The question is which of 9 crystals of three elements has a minimum direct gap of 1.0 eV, within 0.1 eV. I calculate the minimum direct gap for one candidate at a time with WC in GPAW. All structures used here had first been relaxed with PBEsol. The mean atomic mass is already known for each candidate:

| candidate | mean atomic mass (u) |
|---|---|
| ScNO4 (I4_1/amd) | 20 |
| Cs2PtCl6 (Fm-3m) | 75 |
| BiVO4 (I4_1/amd) | 54 |
| AlInP2 (P-4m2) | 51 |
| TaAlO4 (I-4m2) | 45 |
| CuAuO (Cmme) | 92 |
| Zn3CdO4 (Cm) | 47 |
| Ba2PCl (R-3m) | 85 |
| InAlSb2 (P3m1) | 96 |

I guide the choice by a trend seen in earlier results for crystals of three elements: those with a higher mean atomic mass mostly have a smaller minimum direct gap.

For the first candidate, ScNO4, the result is 3.4 eV. Too high. The next candidate has a higher mean atomic mass: Cs2PtCl6 (75 u). The result is 2.0 eV. Since the result exceeds the target, I choose InAlSb2, with a higher mean atomic mass of 96 u. It yields 0.3 eV. Drawing a straight line through the last two results gives a mean atomic mass of about 87 u for the target. Of those left, Ba2PCl is closest, at 85 u. The result is 1.0 eV. With this crystal the target is met, and I end the search after four runs.